The aim is to find, among 11 point defects in crystals that contain arsenic, a crystal whose change in volume per atom equals 2.57 % to within 0.10 %. Candidates are evaluated successively by PET-OMat-S calculations with UPET 0.3.1.

Earlier calculations provide the distance to the site's neighbours for every candidate, as summarised in the following table.

| candidate | crystal structure | defect | mean distance to neighbours (Å) |
|---|---|---|---|
| In4SbAsP2 | P-42m | Sn-doped, cell of 32 atoms | 2.7693 |
| InBAsP | P3m1 | S-doped, cell of 36 atoms | 2.4999 |
| B3As2P | Imm2 | Ge-doped, cell of 30 atoms | 2.0827 |
| LaPd2As2 | I4/mmm | Au-doped, cell of 25 atoms | 2.6432 |
| AlGaIn2As2P2 | Fmm2 | Pb-doped, cell of 32 atoms | 2.7243 |
| B5Sb2AsP2 | R3m | Bi-doped, cell of 30 atoms | 2.2884 |
| AlIn3AsN3 | Pm | 16.7% Sn, +2.4% biaxial strain in the (100) plane | 2.1858 |
| Na2LiGaAs2 | Cmce | Ge-doped, cell of 24 atoms | 2.6555 |
| Al7As4P3 | C2 | Zn-doped, cell of 28 atoms | 2.4352 |
| In4SbAs2P | Amm2 | 25% Sn | 2.8104 |
| CuGe2As3 | Cc | Al-doped, cell of 36 atoms | 2.4814 |

As earlier results for point defects in crystals that contain arsenic show, candidates whose distance to the site's neighbours is larger usually have a change in volume per atom that is larger as well. The search is steered by this trend.

We begin with S-doped InBAsP, for which the change in volume per atom comes out as 2.42 %.

With the result too low, Au-doped LaPd2As2 is selected for its larger distance to the site's neighbours (2.6432 Å). Its calculated value is 1.10 %.

For Au-doped LaPd2As2, the value departed from the target against expectation, so the distance to the site's neighbours alone does not determine the outcome. The search proceeds nonetheless. With the result too low, Sn-doped In4SbAsP2 is selected for its larger distance to the site's neighbours (2.7693 Å). Its calculated value is 0.21 %.

The result for Sn-doped In4SbAsP2 moved away from the target, contrary to the rule of thumb, indicating that the distance to the site's neighbours is not the only factor. The search continues. With the result too low, In4SbAs2P with 25% Sn is selected for its larger distance to the site's neighbours (2.8104 Å). Its calculated value is 2.65 %.

This crystal is therefore the one sought, and the search ends after four runs.